## Selecting a crystal from the films that contain lutetium by its ionisation energy

Among 13 films that contain lutetium, we searched for one with an ionisation energy of 5.32 eV, within 0.10 eV, calculating one candidate at a time with GPAW 26.7.0 at the HSE06@PBE level. Structural relaxation preceded these calculations and was done with PBE. The following table collects the band gaps of the candidates, which are known from earlier calculations.

```
candidate          crystal structure                    film  band gap (eV)
LuTaO4(001)                     P2/c                   7.9 Å            5.0
LuF3(10-10)                    P-3m1                  10.1 Å            9.2
Lu2Si3N4O3(100)              P-42_1m                  11.4 Å            2.7
LuYO3(11-20)                    P3m1                   5.4 Å            3.8
LuN(001)                   rock salt                   4.7 Å            1.7
RbLuSO(11-20)                    R3m                   5.5 Å            3.0
LuGa3O6(0001)                      –  9 Å, Lu at the surface            3.2
LaLu2YO6(11-20)                    –   8 Å, Y at the surface            4.2
Na5La3Lu2O10(110)                  –  8 Å, Lu at the surface            3.5
Lu2Si2O7(110)                   C2/m                  15.9 Å            5.9
RbLuSe2(11-20)                  R-3m                   6.2 Å            2.5
LaLuO3(010)                   P2_1/m                   7.5 Å            4.5
NaLuO2(001)                 I4_1/amd                  10.1 Å            4.5
```

Among films that contain lutetium, a larger band gap has mostly gone with a higher ionisation energy in earlier results, and the choice of candidates is guided by this.

For the first candidate, RbLuSe2(11-20), the calculation gives 4.63 eV. The value lies below the target, and the next candidate, LuGa3O6(0001), has a larger band gap of 3.2 eV. It yields 4.38 eV. For LuGa3O6(0001), the result moved away from the target rather than toward it, indicating that more than the band gap is at play. With the result below the target, we turned to LuYO3(11-20), whose band gap of 3.8 eV is larger, and found 5.34 eV. Since this lies within the tolerance, this crystal is the one that was looked for, and three runs were needed in all.